Calculations at the PBEsol level in VASP 6.6.1 are used here to find at which biaxial strain in the (100) plane the volume per atom of HfNiGe2 (Pmn2_1) equals 15.91 Å³, within 0.06 Å³. At present, the calculations can be carried out at -3, -1.5, 0, +1.5 and +3 % only.

At +3 %, the first result is 16.20 Å³. So far the result is too high. It is known that stretching a crystal usually gives it more volume. Following this, the search moves to +1.5 % and obtains 15.92 Å³. With this result inside the tolerance, no further runs are needed.